### How to screen crystals that contain cobalt for a target Debye temperature

Using PET-OMat-S in UPET, we will calculate the Debye temperature of 13 crystals that contain cobalt one by one until we find one at 277 K, allowing a deviation of 7 K.

Before starting, here is the mean atomic mass of each candidate, which is already known.

| candidate | mean atomic mass (u) |
|---|---|
| MnCo2Sb (Heusler) | 73.6 |
| Al5CoNi2Rh2 (C2/m) | 51.7 |
| Mg2Co3Ni3C2 (P4mm) | 42.6 |
| SrY2CoO5 (Immm) | 44.9 |
| CoNiIrSi6 (I4mm) | 53.2 |
| CoNi2Ru (R-3m) | 69.3 |
| Nb3Co3Si2GeSn (Pm) | 70.3 |
| NbAlCo2 (P4/mmm) | 59.4 |
| Co3Ni3W2 (Amm2) | 90.1 |
| Fe3CoB4 (Pc) | 33.7 |
| TaCoAgRu (Pmmm) | 112.2 |
| NbCo6W (P4/mmm) | 78.8 |
| Fe3CoAg4Pt4 (Pmm2) | 119.9 |

What do earlier results for crystals that contain cobalt tell us? Mostly, a higher mean atomic mass goes together with a lower Debye temperature, and we will let this guide the choice.

As a first try, CoNiIrSi6 gives 376 K. The value lies above the target. A crystal with a higher mean atomic mass is therefore next: NbCo6W, whose mean atomic mass is 78.8 u. It gives 484 K. Contrary to expectation, NbCo6W moved the result away from the target. The mean atomic mass alone does not decide the outcome, and the search goes on. Because the result is too high, we choose TaCoAgRu, whose mean atomic mass of 112.2 u is higher. Its result is 387 K. That is too high, so next is a crystal with a higher mean atomic mass: Fe3CoAg4Pt4, at 119.9 u. It gives 276 K. This is the crystal we were looking for, so the search is finished.